Formation energy across crystals that contain cobalt: search for a target value

Goal: among 11 crystals that contain cobalt, find one with a formation energy of −0.20 eV/atom within 0.04 eV/atom. Each candidate is calculated in turn with r2SCAN using GPAW.

Known values of the mean nearest-neighbour distance, from earlier calculations, for each candidate:

```
candidate       structure  mean nearest-neighbour distance (Å)
NbCo2Ag           Heusler                               2.5970
TiCoSb       half-Heusler                               2.5338
Co2CuSn           Heusler                               2.5454
FeCoPdPt             Pmmm                               2.6467
ZrCo6Si6           P6/mmm                               2.3562
Rb2CoF6             Fm-3m                               2.1111
TaCo6W              P-6m2                               2.4663
NbCo2Pt           Heusler                               2.6269
CoNiRuSi6            Imm2                               2.3256
HfCo6Si3Ge3         P-6m2                               2.3758
CoP                  Pnma                               2.1847
```

Earlier results for crystals that contain cobalt show that those with a larger mean nearest-neighbour distance mostly have a higher formation energy. This guides the choice.

Starting with Rb2CoF6 gives −2.48 eV/atom. Too low. Turning to a larger mean nearest-neighbour distance, the next candidate is FeCoPdPt (2.6467 Å), which gives −0.20 eV/atom. This is the crystal that was looked for. It meets −0.20 eV/atom, and the search needed two runs.